The target is a density of 5.077 g/cm³, within 0.200 g/cm³. There are 14 crystals of space group Cm to choose from. Candidates are calculated one by one, using PBE+D3(BJ) in VASP. The table below shows the known mean atomic mass of each candidate.

| candidate | mean atomic mass (u) |
|---|---|
| ScBi2SbTe3S3 | 106.4 |
| ZnSn7O8 | 64.0 |
| PtIrTe2S2 | 117.8 |
| Si6GeSn5 | 69.6 |
| In3Sb3Te4SeS4 | 95.2 |
| PdPt3Te4 | 150.3 |
| Ta2WMoS8 | 74.8 |
| Pt2SnSe3S3 | 93.6 |
| Ga3TeSe2 | 82.5 |
| Zr2TeSe3 | 91.2 |
| Bi3SbTe5Se | 146.6 |
| Sn5Se3S7 | 70.3 |
| Mo3TeSe4S | 84.8 |
| NbWSeS3 | 75.3 |

Among crystals of space group Cm, a higher mean atomic mass mostly goes with a higher density. Earlier results show this. We use it to pick the next candidate.

The first candidate is Si6GeSn5. Its density comes out at 4.139 g/cm³. The value is too low. The next crystal, Ga3TeSe2, has a higher mean atomic mass: 82.5 u. It gives 5.200 g/cm³. That is close enough to 5.077 g/cm³. So this crystal is the answer. It took two runs.